**Choosing the biaxial strain in the (001) plane for a target minimum direct gap in Sn2Bi2O7 (Fd-3m)**

Our goal here: a minimum direct gap of 2.90 eV for Sn2Bi2O7 (Fd-3m), within 0.03 eV, by choosing the right biaxial strain in the (001) plane. All runs are done with PBEsol in VASP 6.6.1. The settings we are able to run are 0, +1.5, +3 and +4.5 %, and no others.

At +1.5 %, our first calculation gives 2.79 eV.

The value is below the target, but from a single run we cannot tell the direction. A second run at 0 % gives 2.91 eV.

This value is close enough to the target, and we stop after two runs.

For the record, interpolation between runs gives about +0.13 % for exactly 2.90 eV.